This page tracks a search: what biaxial strain in the (0001) plane brings the density of Al2GaN3 (P3m1) to 4.23 g/cm³, to within 0.01 g/cm³? The calculations use PBE in VASP. We pick the answer from -3, -2, -1 and 0 %, because those are the only settings we can run.

We start at 0 % and get 4.16 g/cm³.
With the value too low, we turn to −1 %, because stretching a crystal usually lowers its density. This run gives 4.23 g/cm³.
With this result inside the tolerance, the search is complete.